The question is which of 9 crystals of space group P-3m1 has a minimum direct gap of 2.50 eV, within 0.08 eV. The minimum direct gap is calculated for one candidate at a time, with SCAN in VASP. Before these calculations, the structures were relaxed with another method. That method was r2SCAN.

The mean atomic mass of all candidates is already available. It is listed below.

<table>
<tr><th>candidate</th><th>mean atomic mass (u)</th></tr>
<tr><td>Cd2PbS3</td><td>88.0</td></tr>
<tr><td>Sc2InN3</td><td>41.1</td></tr>
<tr><td>Ca4Nb2O9</td><td>32.7</td></tr>
<tr><td>SnSiO4</td><td>35.1</td></tr>
<tr><td>Sr4Nb2O9</td><td>45.4</td></tr>
<tr><td>Ba4Nb2O9</td><td>58.6</td></tr>
<tr><td>Na2PtC2</td><td>53.0</td></tr>
<tr><td>Mg2ZnO3</td><td>27.0</td></tr>
<tr><td>Mg2PbS3</td><td>58.7</td></tr>
</table>

We use a rule from earlier results for crystals of space group P-3m1. In these crystals, the minimum direct gap mostly falls as the mean atomic mass rises. So a higher mean atomic mass points to a smaller minimum direct gap.

The first candidate is Ca4Nb2O9. Its minimum direct gap comes out at 3.54 eV. The result is too high. The search moves to a higher mean atomic mass. The next candidate is Na2PtC2, at 53.0 u. It yields 0.50 eV. Drawing a straight line through the two latest results gives a mean atomic mass of about 39.6 u. The nearest candidate left is Sc2InN3, with a mean atomic mass of 41.1 u. Its result is 2.51 eV. This crystal meets the target within the tolerance. No further candidates are needed.